AuSn (NiAs type): lattice parameter c against pressure

The workflow varies the pressure for AuSn (NiAs type). It stops when the calculated lattice parameter c is within 0.0040 Å of 5.5717 Å. All runs use MACE-MPA-0 in MACE 0.3.16. Runs are possible only at the following settings: 0, 1, 2 and 4 GPa.

At 0 GPa, the first run gives 5.6443 Å. The current value is too high. It is known that pressure usually shortens the lattice parameters. The search therefore moves to 2 GPa, which gives 5.6024 Å.

A straight line through the last two runs reaches the target at about 3.5 GPa. The nearest available setting is 4 GPa. The run at 4 GPa gives 5.5690 Å. The target of 5.5717 Å is reached within the tolerance. The search stops after three runs.